Using PBEsol in VASP, we search for the biaxial strain in the (0001) plane at which the strain normal to the plane of InCo3BiS2 (R-3m) equals 1.901 % within 0.200 %. You can only run the calculation at the following settings: -3, -1.5, +1.5 and +3 %.

Starting at +1.5 %, we obtain −0.855 %.

The current value is too low. We know that a crystal that is stretched in a plane usually gets thinner across it. That points to −1.5 % as the next setting, and it gives 0.899 %.

Fitting a straight line through the last two runs gives about −3.2 % for the target. The next run is therefore at −3 %, the nearest available setting, and gives 1.864 %.

This is within the tolerance, so the search ends here.

For reference, the following table collects every run from this section in the order they were done.

| strain (%) | normal strain (%) |
|---|---|
| 1.5 | −0.855 |
| −1.5 | 0.899 |
| −3 | 1.864 |